This page records a search for the strain along [010] under uniaxial stress that brings the volume per atom of W3MoSe8 (Pmm2) to 19.418 Å³ (tolerance 0.050 Å³), using PET-OMat-S+D3(BJ) in UPET 0.3.1. I have -3, -1.5, 0, +1.5 and +3 % to choose from when setting up runs, and nothing in between.

Starting at 0 %, I get 19.936 Å³. The result so far is too high. Since stretching a crystal usually gives it more volume, I moved to -3 %, which gives 19.448 Å³. The target of 19.418 Å³ is met within the tolerance, and the search stops.